## Search among crystals that contain tellurium for a given effective electron mass

Target: an effective electron mass of 0.14 mₑ within 0.02 mₑ. Candidates: 10 crystals that contain tellurium. Calculations: PBE, CP2K, one at a time. Earlier calculations give the following values of minimum direct gap for the candidates.

```
candidate     structure  minimum direct gap (eV)
Na6TeSCl2            C2                    2.151
Ba2TeO             R-3m                    1.554
SnPb4Te5         I4/mmm                    0.564
ZnTeO4            F-43m                    0.987
Zn6TeSe4S          P3m1                    0.301
Pb2TeSe              Pm                    0.484
Cd4Te3Se           P3m1                    0.299
TiRuTe     half-Heusler                    1.013
Y2Te2O            P-6m2                    0.881
KLaTeS              R3m                    2.099
```

Among crystals that contain tellurium, a larger minimum direct gap has mostly gone with a larger effective electron mass in earlier results. The choice of candidate follows this trend.

First candidate: Na6TeSCl2, with an effective electron mass of 0.31 mₑ. Too high, so a crystal with a smaller minimum direct gap is next: Ba2TeO, with minimum direct gap 1.554 eV. It gives 0.43 mₑ. Against the rule of thumb, Ba2TeO moved the result away from the target. Minimum direct gap alone does not decide, and the search goes on. Since the last result is too high, the next candidate has a smaller minimum direct gap: SnPb4Te5, at 0.564 eV, giving 0.13 mₑ. The target is 0.14 mₑ, and this crystal meets it. Total: three runs.